We sought the pressure at which the volume per atom of Ba2TaBiO6 (P4/mmm) reaches 15.366 Å³ to within 0.070 Å³, using LDA calculations in SIESTA. Runs are available at 0, 4, 8 and 16 GPa and at no other settings.

The first calculation, at 8 GPa, gave 14.575 Å³. The current result was too low, and given that pressure lowers the volume per atom, the appropriate next setting was 0 GPa. This run returned 15.326 Å³. The result is within the tolerance, and no further runs were needed. In total the search took two runs.